With r2SCAN in the unnamed code, the effective electron mass of 10 crystals that contain oxygen is calculated in turn to find one within 0.03 mₑ of 0.20 mₑ. The crystal structures come from an earlier relaxation with LDA. The band gap of the candidates, taken from earlier calculations, is listed below.

| candidate | band gap (eV) |
|---|---|
| NbSbO4 (Cmmm) | 0.38 |
| LaScNb2O8 (C2) | 3.76 |
| In2CdSiO6 (I4/m) | 0.63 |
| ZnIn2SiO6 (I4/m) | 1.35 |
| InBiSO2 (I4mm) | 0.72 |
| LaNb2AlO8 (C2) | 3.60 |
| NbAsO4 (Cmmm) | 0.30 |
| ZrHfO4 (P-4m2) | 4.82 |
| MgIn2SiO6 (I4/m) | 1.47 |
| ScAlGa2O6 (Cm) | 4.23 |

In earlier results for crystals that contain oxygen, band gap and effective electron mass mostly rise together, a larger band gap coming with a larger effective electron mass. The next candidate is chosen accordingly.

The first result, for NbSbO4, is 0.25 mₑ. This is more than the target, which points toward a smaller band gap. NbAsO4, with 0.30 eV, gives 0.21 mₑ. Being close enough to 0.20 mₑ, this crystal ends the search.